Which pressure gives W3MoO12 (P4mm) a volume per atom of 13.42 Å³, to within 0.05 Å³? PBEsol runs in GPAW 26.7.0 settle this. Runs are possible only at the following settings: 0, 4, 8, 12 and 16 GPa.

First run: 0 GPa, giving 13.90 Å³. 4 GPa is chosen next, because the value is too high and pressure lowers the volume per atom. It gives 13.57 Å³.

Not far enough yet. At 8 GPa, further in the same direction, the result is 13.30 Å³. Result: no setting qualifies. The neighbours 4 GPa and 8 GPa bracket 13.42 Å³ without reaching the tolerance. 8 GPa is nearer, with 13.30 Å³. On a straight line between them, 13.42 Å³ is reached at about 6.2 GPa.